The aim is to find the thickness of a film with (100) faces at which the electron affinity of GaAlN2 (Pmn2_1) comes to 3.56 eV, within 0.02 eV, using PBEsol calculations in VASP. The accessible settings are limited to 4.7, 6.3, 7.9 and 9.4 Å, and no intermediate values can be run.

The first run, at 9.4 Å, gives 3.50 eV. With the first run at the end of the available range and its result too low, all remaining candidates lie on one side. 6.3 Å is tried next and gives 3.61 eV. With the target between the values at 6.3 Å and 9.4 Å, the next setting is 7.9 Å, in between. The result is 3.57 eV. This is within the tolerance of the target, and the search ends.